This entry seeks the biaxial strain in the (100) plane at which TiTa (P4/nmm) has a mean nearest-neighbour distance of 2.8303 Å. A deviation of 0.0007 Å is accepted. The runs use SevenNet-l3i5 in SevenNet. Only the settings -3, -1.5, 0, +1.5 and +3 % are available for runs.

At 0 % the result is 2.8202 Å. The value so far is too low. It is known that stretching a crystal usually moves its atoms apart. The next setting is chosen on the side this points to. That setting is +3 %. It gives 2.8308 Å. This lies within the tolerance, and the search ends. Interpolating between the runs gives about +2.86 % for exactly 2.8303 Å.